### Finding a given band gap among crystals that contain lanthanum

The aim is to identify, among 10 crystals that contain lanthanum, a crystal with a band gap of 2.13 eV within 0.20 eV, calculating the band gap of one candidate after another with rev-vdW-DF2 in VASP. All structures were first relaxed with PBE, and the properties were then calculated on those geometries.

The mean atomic mass of every candidate is already known and is listed below.

\begin{tabular}{lr}
\hline
candidate & mean atomic mass (u) \\
\hline
NaLaZr2O6 (I-42m) & 44 \\
NaLaHf2O6 (I-42m) & 61 \\
LaYO3 (P-3m1) & 55 \\
RbKLa2S4 (C2/m) & 66 \\
LaS (rock salt) & 85 \\
RbKLa2Te4 (C2/m) & 114 \\
La10Si3Ge3 (P-62m) & 106 \\
NaLaSn2O6 (I-42m) & 50 \\
LaLuY2O6 (P3m1) & 59 \\
LaYAl2O6 (R32) & 38 \\
\hline
\end{tabular}

Earlier results for crystals that contain lanthanum show that those with a higher mean atomic mass mostly have a smaller band gap, and this guides the choice of candidates.

The calculation for LaS, the first candidate, yields a band gap of 0.00 eV. As the result is too low, the search moves to a lower mean atomic mass and takes NaLaSn2O6 (50 u), which comes out at 1.69 eV. Since the result lies below the target, the next candidate should have a lower mean atomic mass. The crystal NaLaZr2O6, with 44 u, gives 3.66 eV. After three runs, the closest result remains that of NaLaSn2O6, at 1.69 eV. The search rule and the values obtained so far indicate that the wanted crystal has a mean atomic mass between 44 u and 50 u, and as no untried candidate lies in that range, the search ends without a match.